**Matching a chosen maximum zone-centre phonon frequency without LO shift within crystals that contain indium**

Aim: among 12 crystals that contain indium, find one with a maximum zone-centre phonon frequency without LO shift of 304.8 cm⁻¹, within 20.0 cm⁻¹. Candidates are calculated one by one with SevenNet-0+D3(BJ) in SevenNet.

The table lists the volume per atom for each candidate, taken from earlier calculations.

```
candidate	volume per atom (Å³)
ScIn3O6 (R3)	12.7
BaInAs (P3m1)	31.9
In2AsP (R3m)	26.8
Y6ScInN8 (R-3m)	13.9
GaIn3Se3S (P3m1)	27.5
MgAlInO4 (Imma)	11.3
InAsO4 (P3_121)	15.0
YAlInN3 (I4mm)	12.1
AlGa3In2N6 (P3m1)	12.7
Al2InN3 (Immm)	9.8
GaInSeS (P-6m2)	25.8
LiInO2 (P4/nmm)	11.7
```

Among crystals that contain indium, a larger volume per atom has mostly gone with a lower maximum zone-centre phonon frequency without LO shift in earlier results. The search uses this as a guide, within crystals that contain indium.

1. Starting with LiInO2, the result is 692.4 cm⁻¹.
2. Above the target, so the search moves to a larger volume per atom. In2AsP, with 26.8 Å³, gives 302.2 cm⁻¹.

This is the crystal that was looked for, so the search ends here.